Goal: a uniaxial stress of 0.6 GPa for Cu3Ag3N2 (P-4m2), within 0.1 GPa, by varying the strain along [110] under uniaxial stress. All runs use PET-OMat-S in UPET. Only the settings -1.5, -0.75, +0.75 and +1.5 % are available for runs.

Run 1 at -1.5 %: -0.6 GPa. The current value is too low. Since more stretching needs more tensile stress, the next run uses -0.75 %, which gives -0.3 GPa.

The last two runs give a linear estimate of about +1.50 %, so the next run is at +1.5 %, the nearest available setting. It gives 0.6 GPa. That is close enough to 0.6 GPa, and no further runs are made.